I am searching for the biaxial strain in the (100) plane that brings the Fermi velocity of YC2 (I4/mmm) to 8.795 ×10⁵ m/s, within 0.030 ×10⁵ m/s. Each run is an LDA calculation in CP2K 2026.2. Geometries: relaxed earlier with PBE, then kept fixed for these calculations. The settings open to me are 0, +1, +2 and +3 %, and nothing else.

The first run, at +2 %, gives 9.015 ×10⁵ m/s. That is too high, and one run does not tell me which way to go, so I made a second run at 0 %. It gives 9.460 ×10⁵ m/s. A straight line through the last two runs reaches the target at about +3.0 %. The nearest setting available is +3 %, which gives 8.792 ×10⁵ m/s. Close enough to 8.795 ×10⁵ m/s. Search done.